Determination of the pressure that yields a prescribed volume per atom in Y2O3 (Ia-3)

For Y2O3 (Ia-3), the pressure giving a volume per atom of 14.257 Å³ within 0.050 Å³ is searched for, using PBEsol as implemented in VASP. The settings considered here are restricted to 0, 4, 8 and 12 GPa.

Starting at 0 GPa, the calculation gives 14.643 Å³.

It is known that pressure lowers the volume per atom. With the current value too high, the calculation was therefore repeated at 4 GPa, which yielded 14.277 Å³.

With this value, the target of 14.257 Å³ is met within the tolerance, so the search was ended after two runs.